# Choosing the biaxial strain in its plane that gives LaTe3 (single layer) its target film height

The film height of LaTe3 (single layer) is to be brought to 9.518 Å, within 0.008 Å, by choosing the biaxial strain in its plane. Each run is a PBE calculation in VASP. The runs are restricted to -1, -0.5, 0, +0.5 and +1 %, and no other settings are available.

Run 1 at 0 %: 9.578 Å. Since the result exceeds the target and one run gives no direction, we next try -1 % and obtain 9.656 Å. A straight line through the two latest results meets the target near +0.77 %, so the next run is at +1 %: 9.494 Å. Linearly, the target would lie at about +0.70 %. The closest setting available is +0.5 %. It gives 9.534 Å. The target of 9.518 Å falls between the results for +0.5 % and +1 %, which are adjacent settings, yet neither result is within the tolerance. We therefore report the closest, +0.5 %, at 9.534 Å. Linear interpolation between the two places the target at roughly +0.70 %.